The aim is to find, among 13 sheets that contain germanium, one with an ionisation energy of 6.120 eV within 0.070 eV. Candidates are calculated one at a time with HSE06@PBE in GPAW. Before these calculations, the structures were relaxed with rev-vdW-DF2, which is not the method used here. The table below lists the band gap for each candidate, taken from earlier calculations.

| candidate | form | band gap (eV) |
|---|---|---|
| Ge2BrN | single layer | 1.446 |
| TlGeF3 | 2 layers | 4.389 |
| GeTe | single layer | 0.486 |
| GeC | 3 layers | 2.231 |
| GeBiSbTe4 | 2 layers | 0.778 |
| Ge4Se3S | single layer | 1.670 |
| GeSn3O4 | single layer | 3.760 |
| GeSiO3 | 2 layers | 4.224 |
| GeI2 | single layer | 2.874 |
| GePbO2 | single layer | 3.273 |
| GePbS3 | 2 layers | 2.714 |
| Ge4TeSe3 | 2 layers | 0.969 |
| GeSnTe2 | single layer | 1.060 |

For sheets that contain germanium, previous results indicate that the ionisation energy is mostly higher where the band gap is larger. Candidates are chosen accordingly.

The calculation for GeBiSbTe4, the first candidate, gives an ionisation energy of 4.772 eV. This is too low, so a crystal with a larger band gap is taken next: GePbO2, whose band gap is 3.273 eV. It gives 5.331 eV. As the value is below the target, GeSiO3 is tried next, having a larger band gap (4.224 eV). It yields 6.137 eV. This crystal is the one sought, and the search ends here.